The task: find the share of Be replaced by Cd at which BeSe (zinc blende) has a lattice parameter a of 6.12 Å, to within 0.05 Å. Each run is an LAK calculation in VASP 6.6.1. Only the settings 0, 25, 75 and 100 % are available for runs.

Start with 0 %: the result is 5.20 Å. The first result, taken at an end of the range, was too low. That leaves settings on one side only, so we go on with 75 %, which yields 5.98 Å. A linear estimate from the last two runs points to about 88 %, so we run at 100 %, the closest setting, and get 6.23 Å. The target 6.12 Å falls between the results of the neighbouring settings 75 % and 100 %. Both are outside the tolerance, so no setting succeeds. The nearest is 100 % with 6.23 Å, and a line through both results crosses the target at roughly 89 %.

Here are all the runs from this text, in the order they were carried out.

```
share replaced (%),a (Å)
0,5.20
75,5.98
100,6.23
```